Search over 13 crystals that contain sulfur for a Young's modulus of 275.37 GPa within 3.00 GPa. Method: MACE-MPA-0+D3(BJ) in MACE, one candidate per run.

Each candidate's volume per atom, taken from earlier calculations, is listed below.

\begin{tabular}{lrr}
\hline
candidate & structure & volume per atom (Å³) \\
\hline
In8Se7S & P3m1 & 29.832 \\
WS2 & R3m & 17.675 \\
HfPtS4 & P2/m & 19.928 \\
W2MoSe2S4 & Cm & 18.472 \\
ZrSiS & P4/nmm & 16.293 \\
SiS2 & P4\_2/nmc & 20.351 \\
Sn3Se4S2 & P3m1 & 24.617 \\
Zn3Hg3Te5S & P3m1 & 30.347 \\
SnSeS & P3m1 & 23.993 \\
Hf2Se3S & P3m1 & 23.333 \\
Mg2Zn4Se5S & P3m1 & 23.362 \\
Al8Te2Se3S3 & P3m1 & 24.945 \\
Al3GaIn4Se4S4 & Pm & 25.718 \\
\hline
\end{tabular}

For crystals that contain sulfur, earlier results link a larger volume per atom mostly to a lower Young's modulus. The next candidate is picked accordingly.

The first candidate is W2MoSe2S4, with a Young's modulus of 118.04 GPa.

Too low, hence ZrSiS, with volume per atom 16.293 Å³, which is smaller. It gives 274.27 GPa.

This crystal is therefore the answer, found after two runs.